**CdGeAs2 (I-42d): locating the strain along [110] under uniaxial stress that yields a chosen transverse strain**

For CdGeAs2 (I-42d), the strain along [110] under uniaxial stress is sought at which the transverse strain equals -0.5 % to within 0.1 %. The transverse strain is calculated with AM05 using VASP. Only the settings -3, -1.5, +1.5 and +3 % were available for the calculations.

The first run, at -1.5 %, gave 0.4 %. Given that a crystal that is stretched in one direction usually shrinks across it, a value that is too high indicates on which side the next setting should lie. Accordingly, +3 % was chosen and gave -0.9 %. A linear estimate from the last two results places the target near +1.6 %. The run at +1.5 %, the closest setting available, gave -0.4 %. The target is thus met within the tolerance, and the search concludes.